The question is at which strain along [111] under uniaxial stress the density of TiNiGe (half-Heusler) reaches 6.880 g/cm³, within 0.004 g/cm³. I answered it with HSEsol calculations in VASP 6.6.1. My runs are limited to 0, +0.8, +1.6 and +2.4 %, with nothing in between.

First I tried 0 %. That gives 6.939 g/cm³. At this point the value is too high. Since stretching a crystal usually lowers its density, I moved to +1.6 %, which gave 6.880 g/cm³. This is close enough to 6.880 g/cm³, so no further runs were needed.